The question was at which strain along [001] under uniaxial stress the mean nearest-neighbour distance of Al2O3 (C2/m) would reach 1.7893 Å, within 0.0008 Å, and we answered it with PBEsol calculations in VASP. Only the settings -2.4, -1.2, 0, +1.2 and +2.4 % are admissible for the calculations.

We started at 0 % and got 1.7919 Å. At this point the value was too high. We knew that stretching a crystal usually moves its atoms apart, so we moved to −1.2 %, which gave 1.7879 Å. So the search ended without a setting that hit 1.7893 Å. The results for −1.2 % and 0 % sat on either side of it, and no setting lay between those two. Neither was within the tolerance. The nearer was −1.2 %, giving 1.7879 Å. By linear interpolation the target would have been reached at about −0.8 %.